This section determines the biaxial strain in the (0001) plane for which BaPt5 (P6/mmm) attains an in-plane stress of −3.514 GPa, to within 0.300 GPa, using r2SCAN calculations in VASP. Runs can be carried out only at -1.5, -0.75, +0.75 and +1.5 %, so the answer has to be found among these settings.

The first calculation, at +1.5 %, gives 2.984 GPa.

So far the value is too high. Since more stretching needs more tensile stress, the next setting should lie on the side that corrects this, and +0.75 % was chosen. It gave 1.573 GPa.

A linear estimate from the last two points puts the target at roughly −1.95 %. The next run is therefore made at −1.5 %, the nearest available setting, and gives −3.638 GPa.

This is within the tolerance, and the search ends here after three runs.